Search among crystals of space group P-1 that contain oxygen for a target lattice parameter a

This search goes through 10 crystals of space group P-1 that contain oxygen to find a lattice parameter a of 6.5512 Å within 0.0700 Å. The calculations use SevenNet-0+D3(BJ) in SevenNet 0.13.0, one candidate at a time. The mean atomic mass of each candidate is already known and is listed below.

| candidate | mean atomic mass (u) |
|---|---|
| Li3AlMo2As2O14 | 28 |
| Bi3SbO7 | 78 |
| TaBi3O7 | 84 |
| Mg10ZnCdO12 | 26 |
| CuSnH12N2O6 | 14 |
| Bi3AsO7 | 74 |
| Al2SiO5 | 20 |
| CuSiH12N2O6 | 10 |
| Y2TaNbO8 | 48 |
| CuPbH12N2O6 | 18 |

Earlier results for crystals of space group P-1 that contain oxygen show that those with a higher mean atomic mass mostly have a larger lattice parameter a. This guides the choice among the candidates.

Starting with Al2SiO5, the result is 5.5933 Å. The value lies below the target. The next choice is Y2TaNbO8, with a higher mean atomic mass of 48 u. It gives 4.9961 Å. Y2TaNbO8 does not follow the rule of thumb, as its result moved away from the target. Other factors besides the mean atomic mass play a role. Since the value is too low, TaBi3O7 is taken next for its higher mean atomic mass of 84 u. The result is 6.5839 Å. This crystal meets the target within the tolerance. The search is complete.